# Candidates from crystals of space group I4/mmm for a required mean nearest-neighbour distance

Search over 9 crystals of space group I4/mmm for a mean nearest-neighbour distance of 2.7209 Å, to within 0.0300 Å. Calculations: PBE in VASP 6.6.1, one crystal at a time.

The mean atomic mass of each candidate is already known:

| candidate | mean atomic mass (u) |
|---|---|
| AlIn3 | 92.9 |
| Li3Co4O4F3 | 27.0 |
| Ta2Nb2Al10CuAg | 61.8 |
| VSi2 | 35.7 |
| Na3ScBr4F2 | 47.2 |
| CoNi2Cu2 | 60.7 |
| HfCo2Si2 | 70.5 |
| YAl2GaN4 | 33.6 |
| RbNi2As2 | 70.5 |

Guide for the search: among crystals of space group I4/mmm, the mean atomic mass and the mean nearest-neighbour distance have mostly risen together in earlier results, a higher mean atomic mass going with a larger mean nearest-neighbour distance.

1. For VSi2, taken first, the calculated mean nearest-neighbour distance is 2.5662 Å.
2. Going to a higher mean atomic mass because the value is too low: Na3ScBr4F2, mean atomic mass 47.2 u, result 2.4596 Å.
3. The result for Na3ScBr4F2 moved away from the target, against the rule of thumb, so mean atomic mass is not all that counts. Carrying on. Since the last result is too low, tried Ta2Nb2Al10CuAg (a higher mean atomic mass, 61.8 u) and got 2.7285 Å.

Match found: this is the crystal that was looked for. Search closed.